The aim is to find the pressure that brings the density of NiICl (R3m) to 5.7 g/cm³, within 0.1 g/cm³. We answer this with PBE+D3(BJ) in GPAW. The available settings are limited to 0, 1, 2 and 4 GPa.

The search begins at 0 GPa, which gives 5.1 g/cm³. So far the result is too low. From physics, pressure raises the density. This points to 2 GPa, and the run gives 5.5 g/cm³. Since the previous step falls short, we proceed in the same direction to 4 GPa, which yields 5.7 g/cm³. The result meets the target of 5.7 g/cm³ within the tolerance, so the search stops after three runs.